### MnFeP (P-62m) and its density of states near the Fermi level: a scan of share of P replaced by Sb

The density of states near the Fermi level of MnFeP (P-62m) is calculated at several values of share of P replaced by Sb with r2SCAN in VASP, until it reaches 0.443 states/eV per atom to within 0.040 states/eV per atom. Results can only be obtained for 0, 33.3, 66.7 and 100 %.

At 66.7 %, the first calculation gives 0.549 states/eV per atom.

This is too high, and a single run does not show which way to move, so a second run is made at 33.3 %. It gives 0.367 states/eV per atom. The search stops here with no setting inside the tolerance. Between the neighbouring settings 33.3 % and 66.7 % the result passes 0.443 states/eV per atom, and a straight line through the two results reaches it at roughly 47 %. The closest actual result is that of 33.3 %, 0.367 states/eV per atom.